Finding the pressure that gives BaTiO3 (cubic perovskite) a desired band gap

We want to find the pressure at which BaTiO3 (cubic perovskite) has a band gap of 1.770 eV, to within 0.007 eV, using optB88-vdW calculations in CP2K. Before these calculations, all structures were relaxed with r2SCAN. Calculations are available only at the following settings: 0, 4, 8, 12 and 16 GPa.

At 0 GPa, the first run gives 1.726 eV. The opening run was placed at the edge of the range of settings. Its result fell short of the target, which leaves only the settings on one side to explore. Moving to 8 GPa gives 1.805 eV. Following a straight line through the previous two results leads to about 4.5 GPa, so the next run is at 4 GPa. It gives 1.767 eV. This is within the tolerance, so the search ends here after three runs.